The pressure is sought at which NaLaZr2O6 (P4/mmm) has a change in volume per atom of −5.98 %, within 0.30 %, using calculations with MACE-MPA-0 in MACE 0.3.16. Calculations are available only at 4, 8, 12 and 16 GPa.

Starting at 8 GPa, the result is −4.30 %.

This is too high, and a single run does not show which way to go, so a second run is made at 12 GPa. It gives −6.13 %.

This falls within the tolerance, which concludes the search.

Interpolation between the runs puts exactly −5.98 % at about 11.67 GPa.